Calculations with PBE in VASP 6.6.1 are carried out on 11 crystals that contain aluminium, one at a time, to find one with a minimum direct gap of 1.176 eV, within 0.100 eV. All calculations were performed on structures that had been relaxed beforehand with PBEsol. For all candidates, the mean atomic mass is available in advance. The values are as follows.

| candidate | mean atomic mass (u) |
|---|---|
| MgZrAl2O6 (P4/mmm) | 26.55 |
| GaAlAs2 (Cm) | 61.64 |
| Sr4AlGa3Si4H4 (P3m1) | 43.94 |
| Ta3Al3N8 (Pm) | 52.56 |
| BaAlSiH (P3m1) | 48.35 |
| LaYAl2O6 (I-42m) | 37.78 |
| Al2GaInN4 (I-4) | 36.82 |
| Sc2AlGaO6 (Cm) | 28.26 |
| AlGa3Sb4 (R3m) | 90.40 |
| Ba2TaAlO6 (P4/mmm) | 57.86 |
| ZrAl2PbO6 (P4/mmm) | 44.84 |

The selection of candidates is guided by earlier results for crystals that contain aluminium, in which a higher mean atomic mass mostly goes with a smaller minimum direct gap.

Starting with Ba2TaAlO6, the result obtained is 1.343 eV. This is too high, so a crystal with a higher mean atomic mass is chosen next: GaAlAs2, with a mean atomic mass of 61.64 u. It gives 1.134 eV. This crystal is therefore the one sought, and the search ends after two runs.